Searching crystals of three elements for a target band gap

Which of 13 crystals of three elements has a band gap of 6.6 eV, within 0.1 eV? We calculate the band gap one candidate at a time with r2SCAN in the unnamed code.

From earlier calculations, the mean nearest-neighbour distance of every candidate is already known:

```json
[
  {"candidate": "Ga7BP8", "structure": "Pm", "mean nearest-neighbour distance (Å)": 2.24},
  {"candidate": "Hf2Nb4C3", "structure": "C2/m", "mean nearest-neighbour distance (Å)": 2.20},
  {"candidate": "Al2NiPt5", "structure": "I4/mmm", "mean nearest-neighbour distance (Å)": 2.70},
  {"candidate": "CoPdO2", "structure": "R-3m", "mean nearest-neighbour distance (Å)": 1.92},
  {"candidate": "Ba3Zr2O7", "structure": "I4/mmm", "mean nearest-neighbour distance (Å)": 2.26},
  {"candidate": "IrRuSi2", "structure": "P4/mmm", "mean nearest-neighbour distance (Å)": 2.55},
  {"candidate": "ScAuSn", "structure": "half-Heusler", "mean nearest-neighbour distance (Å)": 2.80},
  {"candidate": "AlHO2", "structure": "Pnma", "mean nearest-neighbour distance (Å)": 1.38},
  {"candidate": "GaCuO2", "structure": "Pna2_1", "mean nearest-neighbour distance (Å)": 1.88},
  {"candidate": "ZrSi7C8", "structure": "Pm", "mean nearest-neighbour distance (Å)": 1.90},
  {"candidate": "CoCuSn4", "structure": "P4/mmm", "mean nearest-neighbour distance (Å)": 2.70},
  {"candidate": "CuRuMo2", "structure": "Cmmm", "mean nearest-neighbour distance (Å)": 2.67},
  {"candidate": "Cd2SiO4", "structure": "Pbam", "mean nearest-neighbour distance (Å)": 1.94}
]
```

Guiding the search is a trend seen earlier in crystals of three elements, whose members with a larger mean nearest-neighbour distance mostly show a smaller band gap. A first run on GaCuO2 yields 0.3 eV. With the result too low, we turn to AlHO2, which has a smaller mean nearest-neighbour distance (1.38 Å). Result: 6.6 eV. The search is therefore over: this crystal meets 6.6 eV.